Task: find the biaxial strain in the (001) plane at which the in-plane stress of TaSiC2 (Pm) reaches 3.545 GPa, within 0.800 GPa. Calculations with LDA in GPAW answer this. At -2, -1, +1 and +2 % a run is possible, and at no other setting.

Run one: +2 %, giving 7.672 GPa. The value so far is too high. Since more stretching needs more tensile stress, the next setting is −1 %. It gives −4.271 GPa.

By a linear estimate, the target lies near +1.0 %. The next run uses the nearest setting, +1 %, and returns 3.975 GPa. Here the search ends, since the result is within the tolerance.